Using SevenNet with SevenNet-l3i5+D3(BJ), we go through 11 crystals of space group P2/c, one at a time, to find a lattice parameter c of 5.6407 Å within 0.0500 Å. The candidates and their mean atomic mass, which is known in advance, are as follows.

\begin{tabular}{lr}
\hline
candidate & mean atomic mass (u) \\
\hline
TaVBi2O8 & 65 \\
HfGeO4 & 53 \\
TaBi2PO8 & 63 \\
TaBi2AsO8 & 67 \\
ZrBr4 & 82 \\
ZnWO4 & 52 \\
NbInO4 & 45 \\
ZrHfO4 & 56 \\
NaMnO2 & 27 \\
Hf2N2O & 80 \\
SnCl4 & 52 \\
\hline
\end{tabular}

Earlier results for crystals of space group P2/c show that those with a higher mean atomic mass mostly have a larger lattice parameter c. We use this to guide the choice.

We start with TaVBi2O8, whose lattice parameter c comes out as 6.2066 Å.

Since the result is above the target, we pick a crystal with a lower mean atomic mass, namely HfGeO4 (53 u). It gives 5.6474 Å.

That lies close enough to 5.6407 Å, so this is the crystal the search was meant to find.